Finding the biaxial strain in the (10-10) plane that gives Ga3In3As2N4 (P3m1) a chosen density

The task is to find the biaxial strain in the (10-10) plane at which Ga3In3As2N4 (P3m1) has a density of 5.874 g/cm³, to within 0.007 g/cm³. The calculations use PBE in VASP. Only the following settings are available for runs: -1, -0.5, 0, +0.5 and +1 %.

At 0 %, the starting point, the result is 5.951 g/cm³.

The value so far is too high. Since stretching a crystal usually lowers its density, the next setting should be +1 %. The run at +1 % gives 5.878 g/cm³. Since this is within the tolerance, the search is finished after two runs.